## Which of the crystals of four elements has the wanted elastic constant C44

Among 16 crystals of four elements, one with an elastic constant C44 of 170 GPa is wanted. Results within 6 GPa count as a match. The elastic constant C44 comes from PET-MAD-S 1.6 calculations in UPET, done for one candidate after another.

Earlier calculations give the volume per atom for every candidate. We collect them in the following table.

| candidate | structure | volume per atom (Å³) |
|---|---|---|
| Si4GePbN8 | R3m | 9.638 |
| Rb2CdI2Cl2 | I4/mmm | 36.271 |
| Cd2Sn2Se3S | R3m | 24.386 |
| Rb2SI3Br3 | R3m | 36.239 |
| K2Sn2CS | P3m1 | 25.374 |
| Cs2NaBiF6 | P4/mmm | 19.719 |
| In6SbAs3P2 | P3m1 | 28.476 |
| InCuAgAu | P3m1 | 17.517 |
| GaInSbAs | P3m1 | 28.798 |
| YScAl2N4 | R3m | 10.567 |
| AgIrRuMo | P3m1 | 14.982 |
| Al3Ga3Sb5P | P3m1 | 27.614 |
| K2Mg2SbP | P4mm | 28.217 |
| MgZn3C4N8 | R-3m | 10.626 |
| TiNbGeC | R3m | 13.865 |
| LiBe2GePb | P4/nmm | 16.792 |

Earlier results for crystals of four elements show a trend. Those with a larger volume per atom mostly have a lower elastic constant C44. We use this to guide the choice.

1. First, LiBe2GePb is calculated. The result is 18 GPa.
2. The result falls short of the target. The next crystal needs a smaller volume per atom. Si4GePbN8 fits this with 9.638 Å³. Its result is 172 GPa.

The target of 170 GPa is met within the tolerance. The search over crystals took two runs.